Tuning the lattice parameter a of Lu (hcp) by pressure

The lattice parameter a of Lu (hcp) is to reach 3.46 Å, within 0.01 Å, by a suitable choice of pressure. Calculations with r2SCAN in the unnamed code find it. The search is restricted to 0, 2, 4 and 8 GPa, since no other settings can be run.

The first run, at 0 GPa, gives 3.51 Å.

With the value too high and given that pressure usually shortens the lattice parameters, the search moves to 2 GPa. Result: 3.46 Å. The result meets the target 3.46 Å within the tolerance, so no further run is needed.